# Which of the crystals of the Cu3Au type has the Fermi velocity we need

The question was which of 12 crystals of the Cu3Au type has a Fermi velocity of 3.2 ×10⁵ m/s, to within 0.2 ×10⁵ m/s. I calculated the Fermi velocity for one candidate at a time with LDA in PySCF. The structures had already been relaxed with PBEsol before any of these calculations. We already have the mean atomic mass for all of them, as listed here.

```
candidate  mean atomic mass (u)
PtRu3                    124.57
Li3As                     23.94
GdRu3                    115.11
CoNi3                     58.75
LuTl3                    197.03
GdPt3                    185.62
Mn3Pt                     89.97
ScPd3                     91.05
GdIr3                    183.48
Fe3Ge                     60.04
YTl3                     175.51
TiPd3                     91.78
```

Earlier results for crystals of the Cu3Au type show that those with a higher mean atomic mass mostly have a higher Fermi velocity, and I used that to guide the choice.

I started with PtRu3, which came out at 6.0 ×10⁵ m/s. Too high, so I moved to a crystal with a lower mean atomic mass, namely CoNi3 (58.75 u), which gave 2.4 ×10⁵ m/s. Going by a straight line through the last two results, the target should lie at a mean atomic mass near 73.38 u. I chose Fe3Ge (60.04 u), the closest of those not yet tried, and got 2.5 ×10⁵ m/s. Too low, so I moved to a crystal with a higher mean atomic mass, namely Mn3Pt (89.97 u), which gave 3.5 ×10⁵ m/s. No luck, I'm sorry to say. The search is done, and whilst the results and the guiding rule suggest a mean atomic mass somewhere from 60.04 u to 89.97 u, there isn't an untried candidate within those bounds. Of everything tested, Mn3Pt came nearest, at 3.5 ×10⁵ m/s.